### Tuning the density of Ca2TaBiO6 (P2_1/c) through the pressure

We ask at which pressure the density of Ca2TaBiO6 (P2_1/c) reaches 6.8 g/cm³ within 0.1 g/cm³, and answer this with PBE calculations in CP2K. We compute this quantity only at 0, 4, 8 and 16 GPa.

At 0 GPa, the calculation yields 6.5 g/cm³. With the current value too low, we turn to 4 GPa, because pressure raises the density. This run yields 6.8 g/cm³. The result meets the tolerance, and no further runs are needed.